Looking among crystals that contain iridium for a given mean nearest-neighbour distance

The question is which of 10 crystals that contain iridium has a mean nearest-neighbour distance of 2.5559 Å, within 0.0200 Å. We calculate the mean nearest-neighbour distance one candidate at a time, with PBEsol in VASP.

The following table shows the mean atomic mass, which is known for every candidate.

<table>
<tr><th>candidate</th><th>structure</th><th>mean atomic mass (u)</th></tr>
<tr><td>Li3Hf2Ir3B</td><td>R3m</td><td>107.25</td></tr>
<tr><td>Al4Ni2RhIr</td><td>Pmm2</td><td>65.06</td></tr>
<tr><td>Co7Ir</td><td>P-6m2</td><td>75.59</td></tr>
<tr><td>TiCu2Ir</td><td>F-43m</td><td>91.79</td></tr>
<tr><td>LiIrS2</td><td>P-3m1</td><td>65.82</td></tr>
<tr><td>Ba2TaIrO6</td><td>P4/mmm</td><td>74.38</td></tr>
<tr><td>BaScIr6Si4</td><td>P6/mmm</td><td>120.66</td></tr>
<tr><td>VIr2RuO8</td><td>Cmm2</td><td>55.37</td></tr>
<tr><td>PdPt2IrSi4</td><td>Pm</td><td>100.14</td></tr>
<tr><td>FeIr</td><td>R-3m</td><td>124.03</td></tr>
</table>

For crystals that contain iridium, earlier results suggest that where the mean atomic mass is higher, the mean nearest-neighbour distance is mostly larger as well. That points us toward the next candidate. For Li3Hf2Ir3B, the first candidate, the mean nearest-neighbour distance is 2.2111 Å. The value falls short, so we go to FeIr, whose mean atomic mass of 124.03 u is higher. We obtain 2.5983 Å. If we draw a straight line through the last two results, the target falls at a mean atomic mass of roughly 122.19 u. The closest candidate left is BaScIr6Si4, at 120.66 u, which yields 2.5479 Å. So this is the crystal in question, and no further candidates need to be checked.